**Fe2CoNi3Pd2 (C2/m): solving for the biaxial strain in the (010) plane at a given density**

The task is to find the biaxial strain in the (010) plane that puts the density of Fe2CoNi3Pd2 (C2/m) at 9.33 g/cm³, with a tolerance of 0.01 g/cm³. We calculate with EAM, using LAMMPS 22 Jul 2025. The available settings are -0.8, 0, +0.8 and +1.6 %. There are no runs at any other setting.

The first calculation, at 0 %, yields 9.42 g/cm³.

The value so far is too high. Since stretching a crystal usually lowers its density, the next setting to try is +0.8 %, on the side that this points to. It gives 9.34 g/cm³.

That meets the target of 9.33 g/cm³ within the tolerance, which ends the search.